An effective hole mass of 0.70 mₑ, within 0.03 mₑ, is looked for among 11 crystals of four elements. Candidates are calculated singly with GLLB-SC in GPAW. The calculations were done on structures that had previously been relaxed with PBEsol. For reference, band gap is listed below for all candidates, taken from calculations made earlier.

```
candidate    structure  band gap (eV)
MgBeHg2S4         P3m1           1.08
Be2Cd4Te5Se       Pmm2           1.86
Mg4ZnCdAs4          Pm           1.21
ZnCdHg2S4           Pm           1.22
Mg2GeSnN4           Pc           3.45
Al2GaInO6           R3           5.46
SrCdSbF         P4/nmm           1.13
Ca2MgC3N6         C2/m           6.61
CdHgSnTe4          I-4           0.50
CdGePbS4           I-4           3.39
GePbBi2Te5          P1           0.72
```

Previous calculations on crystals of four elements mostly show a larger effective hole mass for those with a larger band gap. The search was guided accordingly.

The search is started with MgBeHg2S4. Its effective hole mass is found to be 0.50 mₑ.

Too low a value is found, so the search moves to a larger band gap. For Be2Cd4Te5Se, with 1.86 eV, 0.27 mₑ is obtained.

The result for Be2Cd4Te5Se moved away from the target, against the rule of thumb, so the band gap is not all that counts. The search is continued. Since the value is too low, a larger band gap is looked for. Mg2GeSnN4 (3.45 eV) is chosen and gives 0.69 mₑ.

With this, the sought crystal is found, and no further candidates were calculated.